Selecting by band gap among crystals of space group R-3 that contain bromine

I sought, among 10 crystals of space group R-3 that contain bromine, a crystal with a band gap of 0.81 eV within 0.10 eV. The band gap was computed with PBEsol in VASP 6.6.1, one candidate at a time. The following table summarises the volume per atom of each candidate, taken from calculations carried out earlier.

```
candidate  volume per atom (Å³)
ZnSnBr6                    27.3
LiNbBr6                    27.1
LiBiBr6                    28.4
ZrZnBr6                    27.2
KBrF6                      15.1
CsBrF6                     18.1
NaBrF6                     13.5
RbBrF6                     16.3
LiBrF6                     15.1
TiZnBr6                    25.3
```

Among crystals of space group R-3 that contain bromine, a larger volume per atom has mostly gone together with a smaller band gap in earlier results, and I let this guide my choice. I began with TiZnBr6, for which the band gap comes out as 1.04 eV. Since the value exceeds the target, the next candidate should have a larger volume per atom. I chose ZrZnBr6 (27.2 Å³) and obtained 1.81 eV. Contrary to expectation, ZrZnBr6 moves the result away from the target. The volume per atom is thus only a partial guide, but I keep to the search. As the value is too high, I went on to LiBiBr6, whose volume per atom of 28.4 Å³ is larger. The calculation gives 0.00 eV. On a linear estimate, the target corresponds to a volume per atom of about 27.9 Å³. Among the candidates not yet tried, ZnSnBr6 is closest with 27.3 Å³. Its result is 0.85 eV. The search is over: this is the crystal that meets the target of 0.81 eV.